The biaxial strain in the (10-10) plane is adjusted until the strain normal to the plane of ZnCO3 (R-3c) lies within 0.2 % of 1.1 %. Each run uses PBEsol as implemented in SIESTA 5.4.2. Each calculation must use one of the settings -3, -1.5, +1.5 and +3 %. Settings outside this list are not available.

The search begins at +1.5 %, which gives -1.2 %. The last result was too low. The correction follows from the fact that a crystal that is stretched in a plane usually gets thinner across it. The next run was made at -1.5 %. This gave 1.2 %. At -1.5 %, the value 1.2 % lies within the tolerance. The search ends after two runs.